**Finding the strain along [010] under uniaxial stress that gives TiMoTe4 (C2/m) a chosen transverse strain**

We want the strain along [010] under uniaxial stress at which TiMoTe4 (C2/m) has a transverse strain of 0.256 %, within 0.050 %. To find it, runs are made with rev-vdW-DF2 in VASP 6.6.1. Only the settings -2, -1, +1 and +2 % are available for calculation.

The first run, at −2 %, gives 0.531 %. The value so far is too high. Since a crystal that is stretched in one direction usually shrinks across it, the next setting to try is −1 %, which gives 0.249 %. This is within the tolerance of the target, and the search is complete. To reach 0.256 % exactly, interpolation between the runs suggests a setting of about −1.02 %.